# Screening crystals of two elements by bulk modulus

Task: among 11 crystals of two elements, find one with a bulk modulus of 179 GPa to within 5 GPa. Candidates are calculated one after another with PBE+rVV10L in VASP. For a start, here is the mean nearest-neighbour distance of each candidate from earlier calculations.

| candidate | structure | mean nearest-neighbour distance (Å) |
|---|---|---|
| InN | rock salt | 2.35 |
| SnAs | rock salt | 2.89 |
| TaCu | P4/mmm | 2.76 |
| AlN | rock salt | 2.03 |
| SnP | rock salt | 2.78 |
| CdS | wurtzite | 2.55 |
| GaN | zinc blende | 1.96 |
| MoSe2 | CdI2 type | 2.56 |
| AlCu | P4/mmm | 2.62 |
| InAs | rock salt | 2.86 |
| SnC | zinc blende | 2.20 |

For crystals of two elements, past results show mean nearest-neighbour distance and bulk modulus mostly moving in opposite directions: a larger mean nearest-neighbour distance, a lower bulk modulus. That steers the search.

Run 1 is SnP, and the bulk modulus comes out as 79 GPa. Below target. Next is InN, with a smaller mean nearest-neighbour distance (2.35 Å). Result: 166 GPa. Going by a linear estimate, the target sits at a mean nearest-neighbour distance of about 2.29 Å. We ran SnC (2.20 Å), the closest left, and got 129 GPa. That went the wrong way for SnC. Mean nearest-neighbour distance clearly isn't the whole story, but the search goes on. Because the result is too low, a candidate with a smaller mean nearest-neighbour distance followed, namely GaN with 1.96 Å. The calculated value is 176 GPa. Good enough. GaN comes out at 176 GPa, so we stop here after four runs.